### Finding a crystal with a specified quasiparticle mass enhancement among crystals of two elements

This search looks for a quasiparticle mass enhancement of 3.376, within 0.050, among 12 crystals of two elements. Each candidate is calculated in turn with PBEsol+DMFT in w2dynamics 1.1.5 on the bands of Quantum ESPRESSO 7.5. Before computing these properties, we relaxed each structure with PBEsol. The calculations assume a paramagnet at 600 K.

For each candidate, the maximum instantaneous d-shell moment is known from previous calculations. These values are shown below.

```
candidate         max. instantaneous moment of a d shell (μB)
Nb2Co7 (C2/m)                                            1.75
NiBr3 (R-3c)                                             1.15
Mn3Ge (Pm-3n)                                            2.22
MoN (P6_3mc)                                             1.65
Co3As (Pm-3n)                                            1.55
FeIr7 (Fm-3m)                                            2.23
FeRu7 (Fm-3m)                                            2.12
InNi3 (P6_3/mmc)                                         1.00
AuPd3 (Cmmm)                                             0.70
In2Co (I4/mcm)                                           1.40
Mn3Ga (P6_3/mmc)                                         2.41
PdSe2 (Pa-3)                                             0.89
```

Previous results on crystals of two elements indicate that the quasiparticle mass enhancement is mostly larger where the maximum instantaneous d-shell moment is larger. The search relies on this trend.

1. The search begins with NiBr3. Its quasiparticle mass enhancement is 1.342.
2. Since the value is below the target, we try FeIr7, with a larger maximum instantaneous d-shell moment of 2.23 μB. This gives 1.428.
3. The result undershoots. A larger maximum instantaneous d-shell moment should help, so we take Mn3Ga (2.41 μB). It returns 3.370.

With this result inside the tolerance, the search identifies this crystal and stops.